The thickness of a film with (010) faces is varied until the mean nearest-neighbour distance of ScAlIn2N4 (Cm) comes to 1.967 Å, within 0.001 Å. The runs use PBE in the unnamed plane-wave code. Runs can only be done at 3.4, 5.2, 6.9 and 8.6 Å.

The first run, at 3.4 Å, gives 1.918 Å.

An end setting was tried first, and the value it gave lies below the target. The remaining candidates are therefore all on one side. 6.9 Å is next and yields 1.967 Å.

This is within the tolerance. The search is complete.